## Determination of the pressure at which NiS (NiAs type) attains a target lattice parameter a

It was to be determined at which pressure the lattice parameter a of NiS (NiAs type) comes to 3.372 Å within 0.004 Å. Calculations were performed with the unnamed code at the PBEsol level. The accessible settings are restricted to 0, 5, 10 and 15 GPa, and no runs are possible at any other value.

The starting point was 0 GPa, for which 3.406 Å was found.

A value that is too high has been obtained up to this point. Since pressure usually shortens the lattice parameters, the setting 5 GPa is selected next, and the result is 3.373 Å. This lies within the tolerance, and the search is ended.